Using the unnamed code with rVV10, several runs were made to find the pressure at which H4CSN2 (Pnma) has a band gap of 2.968 eV, allowing a difference of 0.020 eV. Calculations can only be carried out at the following settings: 0, 1.5, 3 and 4.5 GPa.

At 0 GPa, the first calculation gives 3.127 eV. Since the first result was too high and it came from the setting at the very end of the range, the search had to move in the only direction left. This led to 1.5 GPa, which gave 3.011 eV.

The direction was right, but the step was not large enough, so 4.5 GPa is tried next and gives 2.838 eV. The results at 1.5 GPa and 4.5 GPa are on either side of the target. The next run is therefore at 3 GPa, between them, and gives 2.921 eV. The search ends without a match. The results for 1.5 GPa and 3 GPa bracket the target of 2.968 eV, but both are outside the tolerance, and there is no setting between them. The nearest result is 3.011 eV, from 1.5 GPa. Drawing a straight line between the two results gives an estimate of about 2.2 GPa for the target.